At which strain along [11-20] under uniaxial stress does the Fermi velocity of NiAgO2 (R-3m) come to 2.353 ×10⁵ m/s, within 0.008 ×10⁵ m/s? PBE calculations in VASP were used to find out. Runs were restricted to -2.4, -1.6, -0.8 and 0 %.

The first run, at 0 %, gave 2.290 ×10⁵ m/s. Since the first run was already at the limit of the range and gave too low a value, the remaining settings all lay in one direction. -0.8 % was selected next. Result: 2.297 ×10⁵ m/s. The last step went the right way but not far enough, so the next run was at -2.4 %. It gave 2.377 ×10⁵ m/s. A straight-line estimate through the last two results gave roughly -1.92 %. Rounded to the nearest available setting, -1.6 %, this yielded 2.338 ×10⁵ m/s. The search ended without a match. -2.4 % and -1.6 % were adjacent settings whose results bracketed 2.353 ×10⁵ m/s, yet both fell outside the tolerance. -1.6 % came closest at 2.338 ×10⁵ m/s, and a straight line between the two results reached the target at roughly -1.91 %.